Single layers that contain fluorine: screening by electron affinity

Calculations with r2SCAN in VASP are made, one candidate after another, to find which of 11 single layers that contain fluorine reaches an electron affinity of 3.64 eV within 0.20 eV. Earlier calculations provide the band gap for every candidate. These values are given in the following table.

| candidate | band gap (eV) |
|---|---|
| RbF | 5.54 |
| MnF2 | 3.08 |
| KF | 5.93 |
| CdF2 | 4.57 |
| BiOF | 4.27 |
| CsF | 5.12 |
| PbBrF | 3.49 |
| PbClF | 3.95 |
| MnSb2F12 | 2.82 |
| InF | 2.13 |
| TlF | 4.08 |

For single layers that contain fluorine, previous results indicate that the electron affinity is mostly smaller where the band gap is larger. The choice of the next candidate is based on this trend. For PbBrF, the first candidate, the calculation yields 3.96 eV. Since the value is too high, PbClF is calculated next, its band gap (3.95 eV) being larger. The result is 3.64 eV. This crystal is the one sought, and the search concludes after two runs.